Biaxial strain in the (001) plane required for a given strain normal to the plane of Nb (bcc)

The objective is a strain normal to the plane of 3.3 % for Nb (bcc), to within 0.3 %, by adjusting the biaxial strain in the (001) plane. Each run is a MACE-MPA-0 calculation in MACE 0.3.16. Calculations are available only at the following settings: -3, -1.5, +1.5 and +3 %.

The first run, at +3 %, gives −3.2 %.

With the result too low, the next setting is chosen on the side indicated by physics: a crystal that is stretched in a plane usually gets thinner across it. The run at −1.5 % returns 1.5 %.

A straight line through the last two runs reaches the target at about −3.2 %. The nearest available setting is −3 %, which gives 3.1 %.

This satisfies the tolerance, and the search is concluded.

A summary of the runs, arranged in the order in which they were made, is given in the following table.

```
strain (%),normal strain (%)
3,-3.2
-1.5,1.5
-3,3.1
```